A density of 2.93 g/cm³, within 0.30 g/cm³, is sought among 13 crystals of space group P6_3/mmc. The density of each candidate is obtained separately from a vdW-DF-cx calculation in SIESTA 5.4.2. What is known beforehand is the mean atomic mass of each candidate, as given below.

\begin{tabular}{lr}
\hline
candidate & mean atomic mass (u) \\
\hline
MgF2 & 21 \\
MgCl2 & 32 \\
GaSe & 74 \\
ReTe2 & 147 \\
MgI2 & 93 \\
Na2MgCd & 46 \\
NbSe2 & 84 \\
MgBr2 & 61 \\
BaCuSb & 108 \\
TaSn & 150 \\
WS2 & 83 \\
Sn & 119 \\
GaInO2 & 54 \\
\hline
\end{tabular}

Within crystals of space group P6_3/mmc, previous results suggest that a higher mean atomic mass usually comes with a higher density, so the mean atomic mass serves as a guide.

1. First to be calculated is TaSn, which comes out at 9.20 g/cm³.
2. To bring the result down, a crystal with a lower mean atomic mass is needed, and Na2MgCd, with a mean atomic mass of 46 u, gives 2.78 g/cm³.

With this the result falls inside the tolerance, which identifies the crystal that was looked for.